Suppose we want a crystal with a volume per atom of 12.080 Å³, give or take 0.200 Å³, among 11 crystals that contain oxygen. We calculate the volume per atom of the candidates one by one with PET-OMat-S, using UPET. The table below gives the known mean atomic mass of each candidate.

<table>
<tr><th>candidate</th><th>structure</th><th>mean atomic mass (u)</th></tr>
<tr><td>Ti3TaO8</td><td>Cmmm</td><td>37.7</td></tr>
<tr><td>Zr2HfTiO8</td><td>P-4m2</td><td>44.7</td></tr>
<tr><td>TiFe2PbO6</td><td>R3</td><td>46.3</td></tr>
<tr><td>Mg2SiO4</td><td>spinel</td><td>20.1</td></tr>
<tr><td>MnSnAs2O8</td><td>C2/m</td><td>37.6</td></tr>
<tr><td>Sc2GaInO6</td><td>R3</td><td>37.0</td></tr>
<tr><td>Li2VSbO6</td><td>P4/m</td><td>28.3</td></tr>
<tr><td>YVPb2O6</td><td>Amm2</td><td>65.0</td></tr>
<tr><td>TaVSb2O10</td><td>Amm2</td><td>45.4</td></tr>
<tr><td>TmVO4</td><td>I4_1/amd</td><td>47.3</td></tr>
<tr><td>LaAgSO</td><td>P3m1</td><td>73.7</td></tr>
</table>

To choose among the candidates, we relied on a trend seen in earlier results for crystals that contain oxygen: a higher mean atomic mass mostly goes with a larger volume per atom.

First we calculate Zr2HfTiO8, which gives 11.146 Å³.

We need to bring the value up, so the next crystal should have a higher mean atomic mass. We pick TiFe2PbO6 (46.3 u) and get 11.944 Å³.

That matches the target of 12.080 Å³, and so this crystal is the one sought. The search took two runs in total.